## Screening crystals that contain hafnium for a specified formation energy

Which of 12 crystals that contain hafnium has a formation energy of -0.822 eV/atom, within 0.100 eV/atom? The formation energy is calculated with r2SCAN in the unnamed plane-wave code, one candidate at a time. The mean atomic mass of each candidate is already known:

| candidate | structure | mean atomic mass (u) |
|---|---|---|
| HfNbSi2 | Immm | 81.9 |
| MgHfO3 | I4/mcm | 50.2 |
| HfCu2Se3 | C2/m | 90.4 |
| HfTiSiSnO8 | I-4m2 | 41.8 |
| ZrHfRuN3 | P3m1 | 68.8 |
| Zr2HfN3 | P2/m | 67.2 |
| K2HfPbO4 | P-3m1 | 66.0 |
| HfNbC | R3m | 94.5 |
| HfNbN2 | Ama2 | 74.9 |
| Zr2HfN3 | Immm | 67.2 |
| HfIn3N4 | Pm-3m | 72.4 |
| Hf3Al4C6 | R-3m | 55.0 |

The choice is guided by earlier results for crystals that contain hafnium: a higher mean atomic mass usually comes with a higher formation energy. The first candidate is ZrHfRuN3, with a formation energy of -1.194 eV/atom. The value lies below the target, so HfNbN2 is chosen for its higher mean atomic mass, 74.9 u. It yields -1.560 eV/atom. The result for HfNbN2 moved away from the target, against the rule of thumb, so mean atomic mass is not all that counts. Since the result was below the target, I moved to a higher mean atomic mass and tried HfCu2Se3 (90.4 u), which gave -0.857 eV/atom. The target of -0.822 eV/atom is met by HfCu2Se3, at -0.857 eV/atom, after three runs.